## Finding a target volume per atom among crystals of space group Pm

This memo tracks a search through 11 crystals of space group Pm for a volume per atom of 26.059 Å³, within 0.600 Å³. Each candidate is run separately with PBE in the unnamed code. The table gives the mean atomic mass of each candidate, which is known in advance.

```
candidate,mean atomic mass (u)
Ni3PdSi2Ge2,60.49
Si2GeSn,61.88
ZrHfSi2O8,37.82
Si3Ge3N8,29.59
ZrHf6TiC2N6,82.38
AlGa4In3Sb8,101.53
AlGa4In3P8,56.13
Zr2AsP3S12,40.83
AlGa4In3As8,78.11
AlGa4In3N8,47.65
TiNb3Ru5Mo,92.79
```

For crystals of space group Pm, earlier results point to a trend: the mean atomic mass and the volume per atom mostly rise together. So a higher mean atomic mass suggests a larger volume per atom, and we pick accordingly. Starting with AlGa4In3P8, we get a volume per atom of 22.840 Å³. The result is below target, so a higher mean atomic mass is called for. Si2GeSn has 61.88 u and comes out at 24.864 Å³. Too low. Next is AlGa4In3As8, whose mean atomic mass is higher at 78.11 u, and it gives 25.795 Å³. This is the crystal we were looking for, so the search stops after three runs.